Selecting from crystals of space group P3m1 by volume per atom

Among 14 crystals of space group P3m1, we look for a volume per atom of 26.03 Å³, give or take 0.70 Å³. The candidates are calculated one after another using MACE-MPA-0 in MACE. The table below gives the known mean atomic mass of each candidate.

```
candidate    mean atomic mass (u)
Cu5SnO6                     44.37
Ga3SbN2                     59.82
In2CS                       68.43
Sr3ZrTiRuO9                 43.13
Si4GeSnC2                   40.96
CaCd2SbP                    83.53
GaIn3As2N2                  74.01
GaB2N3                      22.23
Cd2HgSeS2                   94.75
ZrTiVN3                     38.68
NbSi3Ge2C2                  43.31
VWCN                        65.20
Cd4Te3Se                   113.93
Ti3Mo3CN5                   42.79
```

In earlier results for crystals of space group P3m1, mean atomic mass and volume per atom mostly rise together: a higher mean atomic mass tends to mean a larger volume per atom. First up is In2CS. Its volume per atom is 20.99 Å³. The value falls short, so we look for a higher mean atomic mass. CaCd2SbP has 83.53 u and gives 26.24 Å³. The search stops at CaCd2SbP, which gives 26.24 Å³ and so meets the target. It took two runs.